## Biaxial strain in the (001) plane and the in-plane stress of HfTi3Si4 (Pm)

The task is to find the biaxial strain in the (001) plane that brings the in-plane stress of HfTi3Si4 (Pm) to 4.11 GPa. A deviation of up to 0.40 GPa is accepted. We use SevenNet-0 in SevenNet 0.13.0. The calculations can be done at -2, -1, +1 and +2 % only.

We start at +1 %. The result is 2.06 GPa. A value that is too low calls for a change of setting. Since more stretching needs more tensile stress, the change went toward +2 %. This gave 4.03 GPa. The result lies within the tolerance. No further runs are needed.